Which pressure gives NaPTeSe (P3m1) a volume per atom of 28.3 Å³, to within 0.2 Å³? Runs with MACE-MPA-0 in MACE 0.3.16 settle the question. You can run the calculation only at 0, 1.5, 3 and 4.5 GPa.

You start at 0 GPa and obtain 31.4 Å³. The current value is too high. From physics we know that pressure lowers the volume per atom, so 3 GPa is the sensible next choice. It yields 29.0 Å³.

The last two runs, joined by a straight line, suggest about 3.9 GPa. The closest available choice is 4.5 GPa, and it yields 28.2 Å³. This lies within the tolerance, so the search stops.